Dependence of the density of VP (NiAs type) on the share of P replaced by As

Calculations with PET-OMat-S, performed in UPET, are used to find the share of P replaced by As at which VP (NiAs type) has a density of 5.105 g/cm³, allowing a deviation of 0.080 g/cm³. Calculations are available only at the settings 0, 33.3, 50, 83.3 and 100 %.

The initial run is made at 100 % and gives 6.814 g/cm³. First run: extreme setting, value too high. Only the settings on one side remain, so 83.3 % comes next. Result: 6.564 g/cm³. The last run came closer but fell short, so the setting is moved further, to 50 %. This gives 6.007 g/cm³. The last step went in the right direction but not far enough, so the next run is made further on, at 0 %. It gives 5.126 g/cm³. Since this value is within the tolerance of the target value, no further runs are needed.